Using r2SCAN in VASP 6.6.1, we calculate the formation energy of 13 crystals that contain scandium one by one until a value of -1.2777 eV/atom, within 0.0900 eV/atom, is found. For each candidate, the mean nearest-neighbour distance from earlier calculations is given in the table below.

```
candidate     structure  mean nearest-neighbour distance (Å)
Y3ScGa2N6          C2/m                                 2.28
Sc2TaNbO8          Pnc2                                 1.97
ScAl2GaO6            R3                                 1.90
Sc3ZrN4           Pm-3m                                 2.26
Sc3In2N5            R3m                                 2.12
CsScHf2O6          Amm2                                 2.11
KScSiO4            P6_3                                 1.85
RbScHf2O6        P4/mmm                                 2.12
ScInO3             R-3c                                 2.06
ScAl2GaAs4       P4/mmm                                 2.64
LuYSc2Ta4O16         C2                                 1.95
YScGa2N4           R-3m                                 2.21
Y2Sc3In3N8           Pm                                 2.30
```

Earlier results for crystals that contain scandium show a tendency for the formation energy to be higher when the mean nearest-neighbour distance is larger. This is used to guide the selection.

1. Starting with ScAl2GaAs4, we obtain a formation energy of -0.4866 eV/atom.
2. The value exceeds the target, so we turn to a smaller mean nearest-neighbour distance and calculate Y3ScGa2N6 (2.28 Å), which yields -1.3169 eV/atom.

The search thus ends with this crystal, which meets the target within the tolerance.